Finding the pressure that gives ZrHfSe2O2 (Pmm2) its wanted change in volume per atom

This search asks at which pressure ZrHfSe2O2 (Pmm2) reaches a change in volume per atom of -5.144 %, within 0.200 %. VASP with rSCAN supplies the values. The available runs use 2, 4, 6 and 8 GPa, and nothing lies in between.

At 8 GPa, the first calculation yields -6.499 %. The search starts at the end of the available range, but the value there is too low. As a result, every remaining candidate lies on one side, and 4 GPa comes next. It yields -3.469 %. Drawing a straight line through the last two results, we expect the target at about 6.2 GPa. The closest setting we can use is 6 GPa, which yields -5.034 %. This meets the target of -5.144 % within the tolerance, after three runs in total.